**A survey of films with (10-10) faces for a chosen surface energy**

We seek, among 9 films with (10-10) faces, a crystal whose surface energy equals 0.78 J/m² to within 0.08 J/m², calculating the surface energy of each candidate in turn with CP2K using PBE.

The table below lists the mean nearest-neighbour distance of each candidate, taken from earlier calculations.

| candidate | crystal structure | film | mean nearest-neighbour distance (Å) |
|---|---|---|---|
| CdTe(10-10) | wurtzite | 12.1 Å | 2.8203 |
| TaN(10-10) | P-62m | 12.1 Å | 2.0816 |
| Al(10-10) | hcp | 7.4 Å | 2.8422 |
| MoC(10-10) | NiAs type | 10.0 Å | 2.1487 |
| TiWN2(10-10) | P-3m1 | 7.3 Å | 2.0833 |
| AlN(10-10) | wurtzite | 10.8 Å | 1.8450 |
| YSc2N3(10-10) | P-3m1 | 8.5 Å | 2.1075 |
| NiSb(10-10) | NiAs type | 10.3 Å | 2.5692 |
| WN(10-10) | NiAs type | 9.8 Å | 2.1498 |

Among films with (10-10) faces, earlier results indicate that a larger mean nearest-neighbour distance mostly goes together with a lower surface energy, which served as a guide in selecting the next candidate.

Beginning with TaN(10-10), one obtains a surface energy of 2.76 J/m². Too high a result leads next to CdTe(10-10), whose mean nearest-neighbour distance of 2.8203 Å is larger, and the calculation gives 0.20 J/m². On a linear estimate from the two latest results, the target corresponds to a mean nearest-neighbour distance of roughly 2.6529 Å, so NiSb(10-10) (2.5692 Å), the closest of those left, is calculated next and yields 0.77 J/m². This crystal is therefore the one that was sought, and the search ended there.